Our target is a formation energy of -2.82 eV/atom, within 0.10 eV/atom, among 12 crystals of space group Pmmn. The formation energy is calculated one crystal at a time with PBEsol in VASP.

From earlier calculations we already know the mean nearest-neighbour distance of each candidate:

| candidate | mean nearest-neighbour distance (Å) |
|---|---|
| Cu3Sn | 2.598 |
| ScAlN2 | 2.074 |
| AlCu3 | 2.558 |
| Rb3AuGe4 | 2.884 |
| Mg2Zn2OF6 | 1.976 |
| TiV | 2.572 |
| Ni3Ru | 2.487 |
| ZnPbS2 | 2.554 |
| AlCu | 2.490 |
| CuRh | 2.566 |
| In3Sn | 3.254 |
| Sr2CaWO6 | 2.073 |

The choice is guided by earlier results for crystals of space group Pmmn, in which those with a larger mean nearest-neighbour distance mostly have a higher formation energy.

The first candidate, Rb3AuGe4, comes out at -0.26 eV/atom. The value is too high. Going to a smaller mean nearest-neighbour distance, the next candidate is Sr2CaWO6 at 2.073 Å, giving -2.84 eV/atom. This is the crystal we were looking for, found after two runs.